Which of 11 crystals that contain tellurium has a band gap of 1.3 eV, to within 0.1 eV? The band gap is calculated for one candidate at a time, with HSE06 in the unnamed code. Before these calculations, all structures were relaxed using r2SCAN. The following table gives the known mean atomic mass for each candidate.

| candidate | structure | mean atomic mass (u) |
|---|---|---|
| Sr2NiTeO6 | C2/m | 45.75 |
| HfTe | NiAs type | 153.05 |
| LiAlTe2 | P3m1 | 72.28 |
| Cd3TeSeS | Imm2 | 95.98 |
| HgSn2Pb3Te6 | C2/m | 152.10 |
| LiGa2CuTe4 | I-42m | 90.04 |
| ZnCu2GeTe4 | I-4 | 96.94 |
| MgSn2Pb3Te6 | C2/m | 137.41 |
| Zn2TeSe | I-42d | 84.33 |
| InMo3Te3 | P6_3/m | 112.21 |
| Zn5Cd2Te7 | R3m | 103.21 |

Previous work on crystals that contain tellurium shows that a higher mean atomic mass mostly comes with a smaller band gap, which gives us a sensible order in which to try the candidates.

We start with MgSn2Pb3Te6. Its band gap is calculated to be 0.9 eV. The value lies below the target, and the next choice is therefore InMo3Te3, with a lower mean atomic mass of 112.21 u. Its result is 0.0 eV. Against expectation, the result for InMo3Te3 is further from the target. This shows that the mean atomic mass alone does not determine the outcome. We continue the search. To bring the value up, we pick a crystal with a lower mean atomic mass: LiAlTe2, at 72.28 u. This gives 1.2 eV. This crystal meets the requirement, so no further candidates need to be checked.